Which of the lead-doped crystals meets a target substitution energy

Target: a substitution energy of 5.11 eV, within 0.10 eV. Candidates: 9 lead-doped crystals. Method: PET-OMat-S in UPET 0.3.1, one candidate per run. Earlier calculations provide these distances to the site's neighbours for the candidates:

| candidate | crystal structure | defect | mean distance to neighbours (Å) |
|---|---|---|---|
| Al4As3P | P-43m | Pb-doped, cell of 32 atoms | 2.718 |
| AlInCu2O4 | C2/m | Pb-doped, cell of 32 atoms | 2.457 |
| PtBi | NiAs type | Pb-doped, cell of 32 atoms | 2.901 |
| ScPO4 | I-4 | Pb-doped, cell of 24 atoms | 2.262 |
| CaCuP | P6_3/mmc | Pb-doped, cell of 24 atoms | 2.667 |
| FeCo2Si | Heusler | Pb-doped, cell of 32 atoms | 2.602 |
| FeNi3 | Cu3Au type | Pb-doped, cell of 32 atoms | 2.637 |
| LiGeB4 | Pmmm | Pb-doped, cell of 24 atoms | 2.759 |
| Sc3InN4 | I4/mmm | Pb-doped, cell of 32 atoms | 2.369 |

Within lead-doped crystals, earlier results indicate that the substitution energy is mostly lower where the distance to the site's neighbours is larger. This guides which candidate comes next.

First calculated is Pb-doped PtBi: 0.11 eV.

Too low, so the search moves to a smaller distance to the site's neighbours and takes Pb-doped AlInCu2O4 (2.457 Å), which yields 5.14 eV.

This crystal fits the target, and no further candidates are needed.